Searching among crystals that contain magnesium for a prescribed formation energy

To identify, among 11 crystals that contain magnesium, a crystal with a formation energy of -3.31 eV/atom to within 0.10 eV/atom, mBEEF calculations in VASP are carried out for one candidate after another. Previous calculations provide the mean nearest-neighbour distance for all of the candidates. These values are given below.

| candidate | mean nearest-neighbour distance (Å) |
|---|---|
| MgSiAsP (I2_12_12_1) | 2.3521 |
| MgHfAl2O6 (R3) | 1.8986 |
| MgPb2S3 (P-3m1) | 2.8186 |
| Mg4ClF7 (Pm) | 2.0315 |
| MgSiAs2 (I-42d) | 2.4195 |
| MgZr2O5 (Cmcm) | 2.0193 |
| MgZnSi2Sb2As2 (C2) | 2.4786 |
| Mg2Sc6O (Fm-3m) | 2.4599 |
| MgZnS2 (I-42d) | 2.3852 |
| MgTi2O5 (Cmcm) | 1.8813 |
| MgZrTiO5 (Cmc2_1) | 1.9424 |

The choice is guided by earlier results for crystals that contain magnesium, in which the formation energy is mostly higher where the mean nearest-neighbour distance is larger.

The calculation for MgSiAsP, the first candidate, yields -0.47 eV/atom.

The value lies above the target, and MgTi2O5, whose mean nearest-neighbour distance of 1.8813 Å is smaller, is tried next. The result is -3.31 eV/atom.

This crystal therefore meets the requirement, and the search is complete.